## Screening crystals that contain selenium for a target density

This search looks among 17 crystals that contain selenium for one with a density of 4.60 g/cm³, within 0.20 g/cm³. Candidates are calculated one by one with rev-vdW-DF2 in VASP.

All candidates have a known mean atomic mass. The table gives these values.

| candidate | structure | mean atomic mass (u) |
|---|---|---|
| Al3PSeS2 | Cm | 36.43 |
| GaSb3Te2SeS3 | Cm | 86.54 |
| W2Mo2Te7Se | P3m1 | 127.65 |
| Mo4TeSe4S3 | Pm | 76.96 |
| Ga3AsSeS2 | Cm | 61.03 |
| Pt2MoTe3Se3 | P3m1 | 122.87 |
| SnSe | I4/mmm | 98.84 |
| MgSnSe2 | P4mm | 75.24 |
| VPt2Se6 | P-3m1 | 101.66 |
| W4TeSe3S4 | Pm | 102.34 |
| Ge4Se3S | Pm | 69.94 |
| SnPbSe2 | Pmn2_1 | 120.96 |
| Pb8Se7S | Amm2 | 140.15 |
| H2SeO4 | P2_12_12_1 | 20.71 |
| TiSnSe2S2 | Cm | 64.77 |
| Ga2Tl2TeSe3 | P3m1 | 114.09 |
| Nb4TeSe4S3 | P3m1 | 75.94 |

Among crystals that contain selenium, a higher mean atomic mass mostly goes with a higher density. This follows from earlier results and guides the search. We start with GaSb3Te2SeS3, which gives 5.41 g/cm³. Too high. A crystal with a lower mean atomic mass is next. MgSnSe2 has 75.24 u and gives 4.57 g/cm³. The result for MgSnSe2 is 4.57 g/cm³, which meets the target of 4.60 g/cm³. The search needed two runs.